We want the Sommerfeld coefficient of VS (Pnma) to come to 3.95 mJ/(K²·mol of atoms), within 0.02 mJ/(K²·mol of atoms), by changing the strain along [100] under uniaxial stress. Calculations with PBEsol+DMFT in w2dynamics show when it does. The structures used here come from an earlier relaxation with r2SCAN, a different method. DMFT describes the paramagnet at 600 K. Keep in mind that runs can be done at -1.6, -0.8, 0, +0.8 and +1.6 % and nowhere in between.

The first run, at 0 %, gives 3.84 mJ/(K²·mol of atoms). The result lies below the target. A second run at -0.8 % shows which way to go: it gives 3.70 mJ/(K²·mol of atoms). A straight line through the last two runs reaches the target at about +0.63 %. The nearest available setting is +0.8 %, which gives 3.91 mJ/(K²·mol of atoms).

The step helped but was too short. Continuing to +1.6 % gives 3.96 mJ/(K²·mol of atoms). That is close enough to the target of 3.95 mJ/(K²·mol of atoms), and we are done after four runs. For exactly 3.95 mJ/(K²·mol of atoms), interpolation between the runs gives about +1.440 %.